The question is which of 11 crystals with the Heusler structure that contain tin has a net spin moment per atom of 0.906 μB, within 0.030 μB. I calculated the net spin moment per atom for one candidate at a time, with PBEsol in VASP.

Each candidate's mean nearest-neighbour distance is known from earlier calculations, as follows:

```
candidate  mean nearest-neighbour distance (Å)
MnRu2Sn                                   2.66
MnNi2Sn                                   2.58
Co2NiSn                                   2.53
FeOs2Sn                                   2.68
VFe2Sn                                    2.56
VCo2Sn                                    2.57
TaCo2Sn                                   2.63
MnCoSn2                                   2.73
Ni2ReSn                                   2.61
VNi2Sn                                    2.58
MnPt2Sn                                   2.75
```

The choice was guided by earlier results for crystals with the Heusler structure that contain tin. In those, a larger mean nearest-neighbour distance mostly came with a larger net spin moment per atom. I started with Ni2ReSn, which gives 0.307 μB. Too low, so I picked MnCoSn2, whose mean nearest-neighbour distance is larger at 2.73 Å. Its result is 0.681 μB. The value is too low. Next came MnPt2Sn, with a larger mean nearest-neighbour distance of 2.75 Å. That gives 1.014 μB. The short answer is that the search found nothing. In total it took three runs. Based on what we computed and on the search rule, the mean nearest-neighbour distance we need lies between 2.73 Å and 2.75 Å. I went through the candidates we had not tried yet. None of them has a mean nearest-neighbour distance in that range. The best we got was 1.014 μB, for MnPt2Sn.